Search over strain along [11-20] under uniaxial stress for a prescribed band gap of K6ZnS4 (P6_3mc)

The aim here is to find the strain along [11-20] under uniaxial stress for which K6ZnS4 (P6_3mc) has a band gap of 2.42 eV, to within 0.01 eV. Calculations were carried out with VASP 6.6.1 at the r2SCAN level. The crystal structures had previously been relaxed with PBEsol. Runs are available at -1.5, -0.75, 0, +0.75 and +1.5 % and at no other settings.

The initial setting of 0 % results in 2.46 eV. The value exceeds the target. To establish the direction of change, we ran a second calculation at +1.5 %, which yields 2.42 eV. This lies within the tolerance, and the search ends here.